This section looks for the biaxial strain in the (001) plane that gives VAlSe4 (I-4) a minimum direct gap of 0.779 eV, within 0.003 eV. All runs use PBEsol in VASP. Calculations are available only at -2.4, -1.2, 0, +1.2 and +2.4 %.

A first calculation at 0 % yields 0.754 eV. The value so far is below the target. The direction of change is not yet known. A second run at +1.2 % gives 0.770 eV.

A linear estimate from the last two runs puts the target near +1.9 %. The closest setting that can be used is +2.4 %. The run there gives 0.777 eV. The result matches the target of 0.779 eV within the tolerance. No further run is needed.

Below, each run appears as one row. The rows follow the order in which the runs were made.

| strain (%) | minimum direct gap (eV) |
|---|---|
| 0 | 0.754 |
| 1.2 | 0.770 |
| 2.4 | 0.777 |